Screening crystals that contain gallium by their transverse speed of sound

This section shows how to search a set of 12 crystals that contain gallium for a transverse speed of sound of 3.14 km/s, within 0.10 km/s. The transverse speed of sound of each candidate is calculated in turn with PET-OMAD-S in UPET. We start from earlier calculations, which provide the mean nearest-neighbour distance of each candidate. The following table summarizes them.

\begin{tabular}{lr}
\hline
candidate & mean nearest-neighbour distance (Å) \\
\hline
Ga4In2SbAs3P2 (P1) & 2.4328 \\
GaInN2 (I-42d) & 2.0072 \\
GaAlN2 (I-42d) & 1.9072 \\
GaAg2BSe4 (I-4) & 2.2504 \\
Ga2CuPSeS (C222\_1) & 2.3133 \\
Y2Al3Ga3N8 (Pm) & 1.9307 \\
AlGaBi2 (P-4m2) & 2.7447 \\
Al2Ga4As3P2N (C2) & 2.2169 \\
Al3GaIn8P12 (P1) & 2.4390 \\
ZrHfGa (Ima2) & 2.7752 \\
Al3Ga3Sb2As3P (Cm) & 2.4482 \\
ScGaCu2 (Heusler) & 2.6411 \\
\hline
\end{tabular}

Among crystals that contain gallium, a larger mean nearest-neighbour distance has mostly gone together with a lower transverse speed of sound in earlier results. This helps us decide which candidate to try next. To begin with, we calculate Al3GaIn8P12 and find a transverse speed of sound of 2.80 km/s. This is too low, so we next choose a crystal with a smaller mean nearest-neighbour distance: Ga2CuPSeS, whose mean nearest-neighbour distance is 2.3133 Å. It gives 2.69 km/s. Against our expectation, Ga2CuPSeS takes us further from the target. Evidently the mean nearest-neighbour distance does not determine the result on its own. We are below the target, so we look for a smaller mean nearest-neighbour distance. The choice falls on Al2Ga4As3P2N, with 2.2169 Å, which gives 3.13 km/s. This crystal therefore meets the target of 3.14 km/s, and the search is complete. It took three runs.